## On the pressure needed for a given maximum zone-centre phonon frequency without LO shift in CdS (P6_3mc)

The question here is the pressure at which CdS (P6_3mc) attains a maximum zone-centre phonon frequency without LO shift of 283.0 cm⁻¹, within 0.7 cm⁻¹, and it is answered by calculations with PBE in Quantum ESPRESSO. Runs could be performed at 0, 0.5, 1 and 1.5 GPa and at no other settings.

Starting at 0 GPa, the value obtained is 280.9 cm⁻¹. With the first run placed at the extreme end of the range and its result too low, the search could only move in one direction. 0.5 GPa was therefore tried next, giving 284.6 cm⁻¹. Between 0 GPa and 0.5 GPa, which are neighbours among the available settings, the target of 283.0 cm⁻¹ is crossed, yet both results miss the tolerance. Of these, 0.5 GPa comes closest at 284.6 cm⁻¹. Linear interpolation places the target near 0.28 GPa.